### Searching crystals of space group P4/mmm that contain oxygen for a target elastic constant C44

Which of 11 crystals of space group P4/mmm that contain oxygen has an elastic constant C44 of 66.3 GPa, within 3.0 GPa? The elastic constant C44 is calculated for one candidate at a time, with MACE-MPA-0 in MACE. The formation energy of each candidate is known from earlier calculations. The table below lists them.

| candidate | formation energy (eV/atom) |
|---|---|
| Ba2NbGaO6 | -2.713 |
| Sr2HfTiO6 | -3.395 |
| ZrSnPb2O6 | -2.023 |
| BaHfAl2O6 | -2.970 |
| Ba3ZrRu2O9 | -2.361 |
| SrTi2GeO6 | -2.686 |
| Ba2AlSbO6 | -2.518 |
| La2ScInO6 | -2.925 |
| Mg2ZnHgO4 | -1.655 |
| Cd2AgH3O | 0.035 |
| Ba3CaAs2O | -1.320 |

Known trend for crystals of space group P4/mmm that contain oxygen: as formation energy rises, elastic constant C44 mostly falls. The choice of candidates follows this. The first candidate is BaHfAl2O6. Its elastic constant C44 comes out as 94.1 GPa. The result is above the target. Ba3ZrRu2O9 has a higher formation energy (-2.361 eV/atom) and is tried next. It gives 73.9 GPa. Drawing a straight line through the last two results gives a formation energy of about -2.132 eV/atom. ZrSnPb2O6, at -2.023 eV/atom, is the nearest candidate left. Its result is 64.9 GPa. This is the crystal that was looked for. The search ends here.